Which of 12 crystals that contain silicon has a minimum direct gap of 3.854 eV, within 0.200 eV? I calculate the minimum direct gap with r2SCAN in GPAW, one candidate at a time. I took crystal structures that had already been relaxed with PBE. I list the known mean atomic mass for each candidate here.

| candidate | mean atomic mass (u) |
|---|---|
| SiSn (P3m1) | 73 |
| NbAlSi2O8 (I-4m2) | 25 |
| SiGe (Pmma) | 50 |
| SiC (P6_3mc) | 20 |
| Si2N2O (Cmc2_1) | 20 |
| MgGa2SiO6 (P-6m2) | 29 |
| Si4Ge (Cm) | 37 |
| SiO2 (I4_1/amd) | 20 |
| Si2Sn (P-3m1) | 58 |
| SiC (R-3m) | 20 |
| SiGePbS6 (P2) | 56 |
| HfSi2SnO8 (I-4m2) | 40 |

To pick candidates, I rely on what earlier results show for crystals that contain silicon: those with a higher mean atomic mass mostly have a smaller minimum direct gap.

I start with MgGa2SiO6. The calculation gives 1.033 eV.

I need a higher value, so I go to a crystal with a lower mean atomic mass. For SiC (P6_3mc), with 20 u, I get 3.800 eV.

So this crystal is the one I wanted, and I stop here.